Calculations with PBEsol in VASP are used to find the pressure at which the density of Cr3GaO (Pm-3m) comes to 7.83 g/cm³, within 0.02 g/cm³. The available runs cover 0, 5, 10 and 15 GPa and nothing in between.

A first run at 0 GPa returns 7.41 g/cm³. So far the result is too low, and pressure raises the density. That points the search toward 5 GPa, where the value becomes 7.55 g/cm³.

Treating the change between the last two runs as linear, we expect the target near 15.0 GPa. The run at 15 GPa, the nearest available, gives 7.82 g/cm³. This result falls inside the tolerance, and the search stops here.